Goal: a volume per atom of 22.16 Å³ ± 0.02 Å³ for ZnBeTeSe (R3m), by varying the strain along [0001] under uniaxial stress. Calculations: PBEsol, GPAW. Runs are possible only at 0, +1, +2 and +3 %.

First, at +2 %, the result is 22.41 Å³. The current value is too high. As stretching a crystal usually gives it more volume, +1 % is the setting to try next. It gives 22.28 Å³. A linear estimate puts the target at about +0.1 %, so 0 % is next and gives 22.16 Å³. The target of 22.16 Å³ is met within the tolerance, and the search stops here.